**Choosing among crystals of three elements by minimum optical phonon frequency**

Which of 15 crystals of three elements has a minimum optical phonon frequency of 97.79 cm⁻¹, to within 6.00 cm⁻¹? The minimum optical phonon frequency is calculated for one candidate at a time, with PBEsol in the unnamed plane-wave code.

Earlier calculations have already provided the volume per atom for all the candidates, which are listed here.

```
candidate,volume per atom (Å³)
TiTaC2 (R-3m),10.443
TaSbO5 (Pm),13.736
MgZn2Te3 (P6_3mc),29.656
VWSi4 (Cmmm),12.982
HfTi3Ge2 (I4mm),16.517
ZrHfN2 (P6_3/mmc),11.621
RbV2O5 (Pmmn),15.368
SrCaO4 (I422),12.367
AlAgTe2 (I-42d),29.872
MgCoO2 (R-3m),9.172
Ta2VN3 (Amm2),9.938
TaNbMo2 (Cmm2),16.356
Ga6As5P (P3m1),22.196
Ti3AlRu2 (P4/mmm),14.638
CuAgRu2 (Pmmm),13.858
```

Previous work on crystals of three elements shows that a larger volume per atom mostly comes with a lower minimum optical phonon frequency, which gives us a sensible order in which to try the candidates.

1. For AlAgTe2, the first candidate, the calculated minimum optical phonon frequency is 31.77 cm⁻¹.
2. This is too low, so the next candidate should have a smaller volume per atom: Ga6As5P, with 22.196 Å³. It gives 38.45 cm⁻¹.
3. The result is below the target, so we move to a crystal with a smaller volume per atom. We choose TaNbMo2 (16.356 Å³), which gives 97.37 cm⁻¹.

That matches the target of 97.79 cm⁻¹ within the tolerance, and the search is complete after three runs.